# Target elastic constant C12 within a set of crystals of the CsCl type

Goal: find which of 12 crystals of the CsCl type has an elastic constant C12 of 216.0 GPa, within 8.0 GPa. Candidates are calculated one at a time with WC in GPAW 26.7.0. Earlier calculations have already provided the mean nearest-neighbour distance of every candidate:

| candidate | mean nearest-neighbour distance (Å) |
|---|---|
| HfZn | 2.82 |
| LiZn | 2.64 |
| LaZn | 3.20 |
| LiPb | 3.05 |
| LiAu | 2.67 |
| ZnIn | 2.97 |
| LiMg | 2.97 |
| ZnAg | 2.70 |
| YZn | 3.05 |
| ZnCu | 2.53 |
| FePt | 2.62 |
| MnFe | 2.41 |

For crystals of the CsCl type, earlier results link a larger mean nearest-neighbour distance mostly to a lower elastic constant C12. The next candidate is chosen accordingly.

1. Starting with ZnAg, we obtain an elastic constant C12 of 110.5 GPa.
2. The result is below the target, so the next candidate has a smaller mean nearest-neighbour distance. ZnCu, at 2.53 Å, gives 131.8 GPa.
3. Since the value is too low, we pick MnFe, whose mean nearest-neighbour distance is smaller at 2.41 Å. The result is 220.7 GPa.

With the target, 216.0 GPa, met, this is the crystal sought. The search ends after three runs.